Calculations with PBE in VASP, performed for one candidate at a time, were used to find which of 12 crystals that contain carbon has a mean nearest-neighbour distance of 2.1769 Å, within 0.0100 Å.

The table below lists the known mean atomic mass of each candidate.

```
candidate,mean atomic mass (u)
NbV3C4 (Cmmm),37
NbSi4C5 (I-4m2),27
CrWCN (R3m),65
Hf3TaC4 (R-3m),96
Al2CO (Ima2),20
TiWC (Pna2_1),81
Hf2TaVC2 (Cm),102
Ta5C2N3 (R-3m),97
Si11C5 (Pm),23
Fe8CN (Fm-3m),47
Ta2Nb2CN3 (P-6m2),75
HfTiCN (P4/mmm),63
```

In earlier results for crystals that contain carbon, those with a higher mean atomic mass were mostly found to have a larger mean nearest-neighbour distance, and the candidates were selected accordingly.

With CrWCN as the first candidate, the mean nearest-neighbour distance is 2.0365 Å. Being too low, the value calls for a higher mean atomic mass. For Hf3TaC4, with 96 u, the result is 2.2868 Å. Following the linear estimate of about 82 u for the mean atomic mass, the next candidate was TiWC (81 u), which yields 2.1086 Å. With the results in hand and the search rule applied, the wanted crystal is expected to have a mean atomic mass between 81 u and 96 u. Among the candidates not yet tried, none lies in that range, and the search therefore ends here. The closest value was found for TiWC, namely 2.1086 Å.